The question for TaNbAl2N4O2 (P1) is at which biaxial strain in the (001) plane its in-plane stress reaches -2.30 GPa, within 0.30 GPa. We are answering it with SevenNet-l3i5+D3(BJ) calculations in SevenNet 0.13.0. Runs are only possible at -2, -1, +1 and +2 %.

The first run, at +2 %, gives 2.81 GPa. So far the result is too high. Since more stretching needs more tensile stress, we moved to +1 % next, and that gave 1.38 GPa. From the last two points, a straight line hits the target at roughly -1.6 %. The closest setting on offer is -2 %, with a result of -2.43 GPa. This meets the target of -2.30 GPa within the tolerance, and the search is finished.